A numerical search through crystals of space group P-3m1 that contain tellurium for a wanted density

Aim: a crystal among 13 crystals of space group P-3m1 that contain tellurium with a density of 7.87 g/cm³, within 0.10 g/cm³. Method: PBE in VASP, one candidate at a time. The candidates and their known mean atomic masses:

| candidate | mean atomic mass (u) |
|---|---|
| Zr2InTe3 | 113.3 |
| HgSnPb4Te6 | 159.5 |
| MgMnTe2 | 83.6 |
| TiCrTe2 | 88.8 |
| Y2AsTe2S | 90.0 |
| HgSn2Te2Se | 128.7 |
| MoTe2O9 | 41.3 |
| Y2SbTe2S | 97.8 |
| Zn3Te2Se | 88.4 |
| Y2PTe2Se | 90.5 |
| Ni4Te3Se | 87.1 |
| MgMn2Te3 | 86.2 |
| Y2PTe2S | 82.7 |

I guide the choice by a trend seen in earlier results for crystals of space group P-3m1 that contain tellurium: those with a higher mean atomic mass mostly have a higher density.

1. The first candidate is Y2PTe2S, which gives 5.58 g/cm³.
2. With the result below the target, I go to a higher mean atomic mass and calculate HgSnPb4Te6 (159.5 u). It gives 7.81 g/cm³.

The result is close enough to 7.87 g/cm³, so this crystal is my answer.